### Which of the crystals that contain oxygen has the wanted elastic constant C11

We look for a crystal among 10 crystals that contain oxygen whose elastic constant C11 is 176.73 GPa, to within 8.00 GPa. Candidates are calculated one by one with PBEsol in VASP 6.6.1.

For each candidate, the formation energy from earlier calculations is as follows.

```
candidate  structure  formation energy (eV/atom)
Ba2CuIO2        R-3m                       -2.05
Sr2HfSnO6     P4/mmm                       -2.90
CdCoO2         P-4m2                       -0.78
HfTiPb2O6      Fm-3m                       -2.52
Sr2ZrPbO6      Fm-3m                       -2.55
CaTi2SnO6      Fm-3m                       -2.76
K2NbBiO6       Fm-3m                       -1.91
Cu2O           Pn-3m                       -0.41
NbMnO4         I-4m2                       -2.27
YAsO4         I4_1/a                       -2.48
```

The choice is guided by what earlier results show for crystals that contain oxygen: where the formation energy is higher, the elastic constant C11 is mostly lower.

1. First we calculate HfTiPb2O6, which gives 333.21 GPa.
2. The result lies above the target, so the search moves to a higher formation energy. CdCoO2, at -0.78 eV/atom, gives 179.00 GPa.

This is the crystal we were looking for, and the search ends here.